Target: a volume per atom of 9.662 Å³ for TaMnB2 (Amm2), within 0.020 Å³. Setting: biaxial strain in the (010) plane. Method: PBEsol in the unnamed code. Calculations are available only at -0.75, 0, +0.75 and +1.5 %.

Run one uses 0 % and gives 9.714 Å³. The current result is too high. It is known that stretching a crystal usually gives it more volume. The search therefore moves to -0.75 %, which gives 9.624 Å³. Results for -0.75 % and 0 % enclose the target of 9.662 Å³. These settings are neighbours, and both miss the tolerance. The best result is 9.624 Å³, for -0.75 %. Interpolating linearly gives an estimate of about -0.43 %.